The aim is to find, among 12 crystals that contain cobalt, one whose net spin moment per atom is 0.7 μB within 0.1 μB. Candidates are done one at a time, with PBEsol in VASP. The density of states near the Fermi level of each candidate is known from earlier calculations. The table lists it.

\begin{tabular}{lr}
\hline
candidate & DOS within 0.2 eV of the Fermi level (states/eV per atom) \\
\hline
Co2CuAg (Cm) & 0.91 \\
CoPdB (Fmmm) & 0.85 \\
CoPdPt (P3m1) & 1.05 \\
Co2PtRh (P3m1) & 1.12 \\
InCo2Ni (I4/mmm) & 1.32 \\
Co2NiPt (C2/m) & 1.06 \\
Mg2Co3Pt3C2 (P-4m2) & 0.79 \\
Co5Pd2 (C2/m) & 1.05 \\
FeCoB2 (Pmc2\_1) & 0.58 \\
CoHgPb2O4 (P4/mmm) & 0.56 \\
Al5CoCuPt2Ir (Pm) & 0.33 \\
YCo5 (P6/mmm) & 1.57 \\
\hline
\end{tabular}

For crystals that contain cobalt, earlier results link density of states near the Fermi level and net spin moment per atom. A higher density of states near the Fermi level usually comes with a larger net spin moment per atom. The next candidate is chosen on this basis.

CoPdB goes first and gives 0.3 μB. The result is below the target, so a crystal with a higher density of states near the Fermi level comes next. This is Co2NiPt, with 1.06 states/eV per atom. Its result is 1.1 μB. By a straight line through the last two results, the target lies near a density of states near the Fermi level of 0.95 states/eV per atom. Co2CuAg comes closest among the rest (0.91 states/eV per atom) and gives 0.8 μB. This crystal meets the target of 0.7 μB. The search stops here.